### Identifying a crystal with a set minimum optical phonon frequency among crystals of space group R3m

The aim is a minimum optical phonon frequency of 122.4 cm⁻¹ (within 4.0 cm⁻¹) among 11 crystals of space group R3m. PET-OMat-S calculations in UPET treat one candidate at a time.

As a starting point, the table below gives the bulk modulus of each candidate from earlier calculations.

```
candidate	bulk modulus (GPa)
Al2GaTlBAs5	62.8
Zn3Cd2TeS4	53.5
Ti2AlNi2Sb	117.5
CrCdTe2	37.9
Al2Co2Cu3	133.1
ZrTiWC2	209.2
Si3Ge7	65.2
Al2NiCu	118.6
Al2GaIn2N5	150.4
HfTa2Nb2N5	280.7
Al2Ga3As4P	65.3
```

Within crystals of space group R3m, previous results link a higher bulk modulus mostly to a higher minimum optical phonon frequency. The next candidate is chosen with this in mind.

1. Starting with CrCdTe2 yields 31.4 cm⁻¹.
2. A higher bulk modulus is needed, and ZrTiWC2 (209.2 GPa) is calculated next, returning 120.5 cm⁻¹.

Since this agrees with the target of 122.4 cm⁻¹, the search ends with this crystal.